To find the biaxial strain in the (0001) plane that gives AlInAsP (R3m) a mean nearest-neighbour distance of 2.4499 Å (within 0.0010 Å), I ran a series of r2SCAN calculations in VASP 6.6.1. Of all the settings one might want, only 0, +1, +2 and +3 % can actually be computed.

I started at 0 %, which gives 2.4327 Å. The value so far is too low. Since stretching a crystal usually moves its atoms apart, the next setting to try is +1 %, which gives 2.4411 Å.

Drawing a straight line through the last two points puts the target near +2.0 %. I used +2 %, the closest available setting, and got 2.4496 Å. That falls within the tolerance around the target, which ends the search.